We want to find the pressure at which the volume per atom of MoSi2 (I4/mmm) reaches 12.4 Å³, within 0.1 Å³. To answer this, we run LDA calculations in CP2K. Keep in mind that runs are possible at 0, 3, 6 and 12 GPa and at no other settings.

At 0 GPa, the first calculation yields 13.1 Å³. We know that pressure lowers the volume per atom. With the current value too high, this points to 6 GPa as the next setting, and the run there gives 12.7 Å³. Fitting a straight line to the last two points, we expect the target at roughly 10.5 GPa. The closest available choice, 12 GPa, yields 12.4 Å³. Since this falls within the tolerance, the search ends after three runs.